# Tuning the mean nearest-neighbour distance of Pb2SeS (R-3m) by biaxial strain in the (0001) plane

The aim is to find the biaxial strain in the (0001) plane at which the mean nearest-neighbour distance of Pb2SeS (R-3m) reaches 3.028 Å, within 0.001 Å. This is determined with PET-MAD-S 1.6 calculations in UPET 0.3.1. Runs are available at 0, +0.5, +1 and +1.5 % and at no intermediate or further settings.

A first run at 0 % results in 3.023 Å.

So far the result is too low. From physics, stretching a crystal usually moves its atoms apart. Accordingly, +1 % was run next, and it gave 3.032 Å.

Drawing a straight line through the last two points puts the target near +0.56 %. The run at +0.5 %, the nearest available setting, gives 3.028 Å.

This is sufficiently close to the target of 3.028 Å, so the search ends after three runs.

The runs described above are listed in the following table in order of execution.

```
strain (%)  mean nearest-neighbour distance (Å)
0                                         3.023
1                                         3.032
0.5                                       3.028
```